### Matching a set maximum zone-centre phonon frequency without LO shift within elemental crystals

The aim is to find, among 8 elemental crystals, one with a maximum zone-centre phonon frequency without LO shift of 279 cm⁻¹, within 10 cm⁻¹. Candidates are calculated one by one with TPSS in VASP. From earlier calculations, the volume per atom values are as follows.

| candidate | structure | volume per atom (Å³) |
|---|---|---|
| Si | diamond | 20.247 |
| Sn | diamond | 36.161 |
| Ge | diamond | 23.764 |
| Se | P3_121 | 27.888 |
| Ir | hcp | 14.396 |
| C | diamond | 5.696 |
| Ge | P6_3/mmc | 23.751 |
| Te | P3_121 | 34.678 |

In earlier results for elemental crystals, the maximum zone-centre phonon frequency without LO shift is mostly lower when the volume per atom is larger. This is used to choose the next candidate.

1. First calculated: Se, at 221 cm⁻¹.
2. The result falls short of the target. Next is a crystal with a smaller volume per atom, Ge (diamond) (23.764 Å³), which gives 281 cm⁻¹.

This is the crystal that was looked for, after two runs.